A target volume per atom among crystals of space group P4/mmm that contain oxygen

Which of 13 crystals of space group P4/mmm that contain oxygen reaches a volume per atom of 10.9 Å³, within 0.2 Å³? To answer this, the volume per atom is computed with PBEsol in SIESTA for one candidate at a time.

For all candidates the mean atomic mass is known in advance, as the following table shows.

```
candidate,mean atomic mass (u)
Ba2ZrPbO6,66.91
BaZrAl2O6,37.85
SrZrAl2O6,32.88
TaAlPb2O6,71.83
Sr3Hf2NbO9,57.12
TiNbSn2O6,47.42
Sr2TaBiO6,66.12
Sr2TaAlO6,47.92
Sr2ZrTiO6,41.03
VInPb2O6,67.62
Sr2MnAlO6,35.32
Ba2VInO6,53.64
Ru2SnPbO6,62.40
```

The choice is guided by earlier results for crystals of space group P4/mmm that contain oxygen, where the volume per atom is mostly larger when the mean atomic mass is higher.

1. Starting the search, SrZrAl2O6 is calculated first and gives 10.1 Å³.
2. With the last result too low, Sr2ZrTiO6 is chosen next for its higher mean atomic mass of 41.03 u. Its calculation gives 13.0 Å³.
3. The linear estimate from the last two results is a mean atomic mass of about 35.13 u. Among those left, Sr2MnAlO6 lies closest (35.32 u) and gives 10.8 Å³.

With this value the crystal meets the requirement, and no further candidates need to be calculated.